Which pressure brings the lattice parameter a of Zr2Hf2CN3 (P3m1) to 3.1600 Å, within 0.0009 Å, can be answered with PBEsol calculations in Quantum ESPRESSO, and that is what was done here. The calculations can only be done at 0, 1.5, 3 and 4.5 GPa, not at values in between.

A first calculation at 0 GPa comes out at 3.1662 Å. The value so far is too high, and since pressure usually shortens the lattice parameters, the next setting to try is 3 GPa, which gives 3.1542 Å.

From a straight line through the last two runs, the target should be met at around 1.5 GPa. The closest setting is 1.5 GPa, and it gives 3.1601 Å. This is close enough to the target of 3.1600 Å, and the search ends after three runs.